**Which thickness of a film with (11-20) faces gives Si3C (R3m) the surface energy we want?**

Calculations with r2SCAN, run in the unnamed code, are used here to find the thickness of a film with (11-20) faces that brings the surface energy of Si3C (R3m) to 0.928 J/m² within 0.010 J/m². Here the choice is restricted: a run can be set up at 6.6, 9.9, 13.2 and 16.5 Å, but nowhere else.

The search opens at 6.6 Å, with a result of 1.087 J/m². With the first run at a limit of the range and its value too high, the remaining candidates all lie on one side. Trying 13.2 Å next gives 0.852 J/m². The target lies between the results at 6.6 Å and 13.2 Å, so the next run is at 9.9 Å, between the two. It gives 0.934 J/m². Close enough: the search is complete.

Laid out in order, the runs described above look like this.

\begin{tabular}{lr}
\hline
thickness (Å) & surface energy (J/m²) \\
\hline
6.6 & 1.087 \\
13.2 & 0.852 \\
9.9 & 0.934 \\
\hline
\end{tabular}